**Determination of the pressure at which Ga2O3 (C2/m) attains a prescribed band gap**

The question addressed here is which pressure yields a band gap of 2.95 eV for Ga2O3 (C2/m), within 0.02 eV. It is answered by r2SCAN calculations in the unnamed code. Runs are possible at -2, -1, 0, 0.9, 2.1, 4.5, 9, 15, 22.5 and 30 GPa only, and no other settings were considered.

A first run at 0 GPa gives 3.03 eV. A second run is required because the first value lies above the target and a single point does not indicate the direction. At 15 GPa, 3.65 eV is obtained.

Assuming a linear dependence between the last two points, the target would be reached at about -1.94 GPa. At -2 GPa, the nearest setting available, 2.94 eV is obtained. This result meets the target within the tolerance. The search was accordingly concluded, three runs having been made in all.